Target: volume per atom of SrVBi2 (I4/mmm) equal to 29.633 Å³ (tolerance 0.020 Å³). Varied: biaxial strain in the (001) plane. Method: SevenNet-0, SevenNet. Runs exist for -1.5, -1, -0.5 and 0 % only. Other settings are not covered.

The first run, at 0 %, gives 29.932 Å³. −0.5 % is chosen next. The value so far is too high, and stretching a crystal usually gives it more volume. The run with −0.5 % gives 29.775 Å³.

A straight line through the last two runs reaches the target at about −0.95 %. The nearest available setting is −1 %, which gives 29.629 Å³. That lies within the tolerance, so no further runs are made.